My target is a mean nearest-neighbour distance of 1.946 Å for MgZnO2 (P3m1), with a tolerance of 0.001 Å. I vary the thickness of a film with (11-20) faces and calculate each setting with PBE in the unnamed code. My runs are restricted to 4.9, 6.6, 8.2 and 9.9 Å.

At 4.9 Å I get 1.922 Å.

First run: extreme setting, value too low. Remaining settings lie on one side. Run at 6.6 Å gives 1.924 Å.

The last step went the right way but not far enough, so I moved on to 9.9 Å, which gives 1.946 Å.

This is within the tolerance, so I stopped the search after three runs.